The task is to find, among 10 crystals of space group Cm, one whose band gap equals 0.402 eV within 0.090 eV. Each candidate is calculated in turn with Quantum ESPRESSO at the PBE level.

Earlier calculations have given the formation energy for every candidate. These values are collected below.

```
candidate     formation energy (eV/atom)
Mg2HgO3                           −1.776
Al2Ga3Sb3AsP                      −0.251
Ti2SnPb3O9                        −2.002
HfTi5CN5                          −1.607
Y2SiGeO7                          −2.889
Si7GeSn3C3                         0.477
MgZnCd4O6                         −1.318
Bi2TeC                             0.761
In2B2SbN3                          0.174
Ga8SbAsP6                         −0.351
```

For crystals of space group Cm, a smaller band gap has mostly been found together with a higher formation energy in earlier results, and candidates are chosen on this basis.

The first candidate is Y2SiGeO7, and its band gap comes out as 4.436 eV. Since the result is too high, a higher formation energy is required. The candidate Si7GeSn3C3 (0.477 eV/atom) gives 0.000 eV. A straight line through the last two results puts the target at a formation energy of about 0.172 eV/atom. Of the candidates left, In2B2SbN3 comes nearest, at 0.174 eV/atom. It gives 0.000 eV. Too low a value calls for a lower formation energy, and Ga8SbAsP6, with −0.351 eV/atom, is calculated next, yielding 0.373 eV. The search is ended here, since this crystal is the one sought. It was found after four runs.